The task is to find which of 9 crystals of space group Pmn2_1 has a band gap of 8.14 eV, within 0.10 eV. Single-candidate runs with PBE0@PBE in GPAW 26.7.0 are used. The crystal structures were relaxed beforehand with PBE.

Each candidate is listed with its mean atomic mass, which is already known.

<table>
<tr><th>candidate</th><th>mean atomic mass (u)</th></tr>
<tr><td>Li2AlAgN2</td><td>29.46</td></tr>
<tr><td>TaNbSe5</td><td>95.53</td></tr>
<tr><td>TaNbS5</td><td>62.02</td></tr>
<tr><td>TaNbO5</td><td>50.55</td></tr>
<tr><td>LiAgCl2</td><td>46.43</td></tr>
<tr><td>InHO2</td><td>36.96</td></tr>
<tr><td>Si3Sn</td><td>50.74</td></tr>
<tr><td>AlHO2</td><td>15.00</td></tr>
<tr><td>In2TeSe</td><td>109.05</td></tr>
</table>

The selection uses a trend seen in earlier results for crystals of space group Pmn2_1: a higher mean atomic mass mostly comes with a smaller band gap.

TaNbO5 is taken first. Result: 4.77 eV. Below target, so the next choice is AlHO2, with a lower mean atomic mass of 15.00 u. It yields 8.20 eV. With a deviation from 8.14 eV inside the tolerance, this crystal is the one sought.